To find a crystal with a band gap of 3.44 eV (tolerance 0.08 eV) among 9 crystals that contain sulfur, we calculated candidates individually with PBE0@PBE in GPAW. Structural relaxation had been carried out beforehand with PBE. Known values of the mean atomic mass for all candidates are given in the following table.

\begin{tabular}{lrr}
\hline
candidate & structure & mean atomic mass (u) \\
\hline
CdSO4 & Pmn2\_1 & 34.74 \\
Tl3AsSe2S & Cm & 125.44 \\
NaLaHf2S6 & Amm2 & 71.12 \\
AgBS2 & I-42d & 45.70 \\
KNa2Nb3S9 & P3m1 & 43.49 \\
MgAl2S4 & spinel & 29.50 \\
Ge4Se5S3 & C2 & 65.13 \\
InPS4 & I-4 & 45.67 \\
Zn3CdTe2SeS & Cm & 84.35 \\
\hline
\end{tabular}

The choice of the next candidate was based on earlier results for crystals that contain sulfur, in which a higher mean atomic mass mostly accompanies a smaller band gap.

1. For NaLaHf2S6, the first candidate, the calculated band gap is 2.48 eV.
2. Next, AgBS2 was chosen for its lower mean atomic mass of 45.70 u, since the previous value was too low. It yields 3.80 eV.
3. With the value above the target, we turned to Ge4Se5S3, whose mean atomic mass is higher at 65.13 u, giving 3.45 eV.

No other candidates were needed, because this crystal meets the target of 3.44 eV within the tolerance.